We look for a crystal with a transverse speed of sound of 2.64 km/s, within 0.06 km/s. There are 13 crystals of space group Pmm2 to choose from. Each candidate is calculated on its own, with PET-OMat-S in UPET 0.3.1. Here is the mean nearest-neighbour distance for each candidate, taken from earlier calculations.

```
candidate    mean nearest-neighbour distance (Å)
Al5InAs4P2                                  2.46
CoPtSiGe                                    2.39
CdHgSeS                                     2.62
AlGaIn2As3P                                 2.50
Mg2Zn2Te3S                                  2.57
Ga3InSbP3                                   2.46
HfTiCuBi3                                   2.93
Al3Ni3Ru2                                   2.49
AlGaIn2Sb4                                  2.75
TiWSiC                                      2.29
Ga2InAuSb4                                  2.71
ZrWMo2Si4                                   2.53
Zn3Ag3Sn2                                   2.83
```

Earlier results for crystals of space group Pmm2 show a pattern. Those with a larger mean nearest-neighbour distance mostly have a lower transverse speed of sound. This guides our choice. The first candidate is Ga3InSbP3. The calculation gives 2.72 km/s. The result is too high, so we go to a larger mean nearest-neighbour distance. The next candidate is AlGaIn2As3P (mean nearest-neighbour distance 2.50 Å). We get 2.61 km/s. This value is close enough to 2.64 km/s. We have found our crystal.